Sought here is the strain along the line at right angles to a shortest lattice vector under uniaxial stress at which GaS (single layer) attains a mean nearest-neighbour distance of 2.3511 Å, within 0.0004 Å, as calculated with revPBE+D3(BJ) in GPAW. At present, runs can be set up at -0.8, 0, +0.8 and +1.6 % only.

At +0.8 %, the first run gives 2.3585 Å.

So far the value is too high. Since stretching a crystal usually moves its atoms apart, the next setting lies on the side that corrects this, and −0.8 % gives 2.3512 Å. The target of 2.3511 Å is met within the tolerance, and no further runs are needed.